**Which pressure gives ScNbO4 (P-4m2) the wanted volume per atom**

To find the pressure that gives ScNbO4 (P-4m2) a volume per atom of 10.345 Å³ within 0.040 Å³, I ran PBEsol calculations in GPAW 26.7.0. We can only run the calculations at 0, 5, 10 and 20 GPa.

The first setting is 5 GPa. The result is 10.103 Å³. The value so far is too low. Since pressure lowers the volume per atom, the next run was 0 GPa, which gave 10.362 Å³. This lies within the tolerance of the target, which ends the search. By interpolation, the exact target of 10.345 Å³ lies at about 0.33 GPa.